Finding the biaxial strain in its plane that gives Al2GaInSe6 (single layer) a target effective hole mass

At which biaxial strain in its plane does the effective hole mass of Al2GaInSe6 (single layer) come to 0.585 mₑ, within 0.006 mₑ? To answer this, optB88-vdW calculations are run in SIESTA at several settings. The crystal structures used here were relaxed beforehand with PBE. The set of settings for which runs can be carried out is fixed to 0, +1.2, +2.4 and +3.6 %.

At 0 %, the first calculation gives 0.510 mₑ.

With the first run at the edge of the available settings already too low, the search can only continue in one direction. It proceeds to +1.2 %, where the result is 0.540 mₑ.

Since the result moved toward the target but fell short, the next setting is +2.4 %, further in the same direction. It gives 0.585 mₑ.

This result is within the tolerance, so the search ends here.